## The pressure at which HfCl3 (P6_3/mcm) reaches a target volume per atom

We ask at which pressure the volume per atom of HfCl3 (P6_3/mcm) reaches 24.795 Å³, within 0.100 Å³. We answer this with r2SCAN+D3(BJ) calculations in GPAW. Calculations are available only at 0, 0.5, 1, 1.5 and 2 GPa.

The initial setting is 0 GPa. It yields 25.425 Å³. The result to date is too high. The next step follows from the fact that pressure lowers the volume per atom. Setting 0.5 GPa gives 24.728 Å³. It matches 24.795 Å³ within the tolerance. The search ends after two runs. By interpolation, the setting for exactly 24.795 Å³ is about 0.452 GPa.